**Finding the biaxial strain in the (001) plane that gives SiO2 (rutile) a set band gap**

We sought the biaxial strain in the (001) plane at which the band gap of SiO2 (rutile) reached 5.94 eV to within 0.04 eV, using r2SCAN calculations in Quantum ESPRESSO. All structures had first been relaxed with PBE. The available runs covered -2.4, -1.2, 0, +1.2 and +2.4 % and no other settings.

Starting at 0 %, we obtained 5.71 eV.

Too low, with no direction known from one run: the next run was at +1.2 % and gave 5.53 eV.

Following a straight line through the previous two runs to about -1.5 %, we ran at the nearest setting, -1.2 %, and obtained 5.91 eV.

The value was within the tolerance, which ended the search.